### Screening the effective hole mass of crystals of four elements

To find a crystal with an effective hole mass of 1.87 mₑ within 0.06 mₑ among 11 crystals of four elements, candidates are calculated one after another with revTPSS in VASP. The crystal structures had been relaxed beforehand with r2SCAN.

Values of the band gap, known from earlier calculations, are given for each candidate in the table below.

<table>
<tr><th>candidate</th><th>structure</th><th>band gap (eV)</th></tr>
<tr><td>BaCa3Pd2O6</td><td>C2</td><td>0.63</td></tr>
<tr><td>SrGaBO4</td><td>Pnma</td><td>3.82</td></tr>
<tr><td>CaZr2PbO6</td><td>I-42m</td><td>3.35</td></tr>
<tr><td>CsSnI2Cl</td><td>P4/mmm</td><td>0.44</td></tr>
<tr><td>La3GeN3O2</td><td>Fmm2</td><td>1.91</td></tr>
<tr><td>MgCu2SiSe4</td><td>Pmn2_1</td><td>1.09</td></tr>
<tr><td>Zn3CdSe3S</td><td>R3m</td><td>1.33</td></tr>
<tr><td>Sr3HfSnO7</td><td>I4mm</td><td>3.25</td></tr>
<tr><td>Al2Ga3InAs6</td><td>Cm</td><td>0.72</td></tr>
<tr><td>Zn2Cd4Se3S3</td><td>P3m1</td><td>0.92</td></tr>
<tr><td>Rb2Au2I3Cl3</td><td>P1</td><td>0.39</td></tr>
</table>

Earlier results show a trend among crystals of four elements: the band gap and the effective hole mass mostly rise together, so a larger band gap points to a larger effective hole mass. The candidates are chosen accordingly.

MgCu2SiSe4 comes first and gives 0.46 mₑ. With the result below the target, the search moves to a larger band gap and takes SrGaBO4 (3.82 eV), which gives 1.90 mₑ. The search therefore ends here, with this crystal as the one sought.